We look for the pressure at which BaSrFeBiO6 (F-43m) has a change in volume per atom of -2.83 %, within 0.20 %. The runs use PBEsol in the unnamed plane-wave code. The search is limited to 2, 4, 6 and 8 GPa. Runs at other settings are not possible.

A first calculation at 8 GPa returns -5.30 %.

The first run used an end setting and gave a value that was too low. Only settings on one side remain. The next is 4 GPa, which gives -2.75 %.

At 4 GPa, the value is -2.75 %, close enough to -2.83 %. Total: two runs.

An interpolation between runs puts exactly -2.83 % at about 4.13 GPa.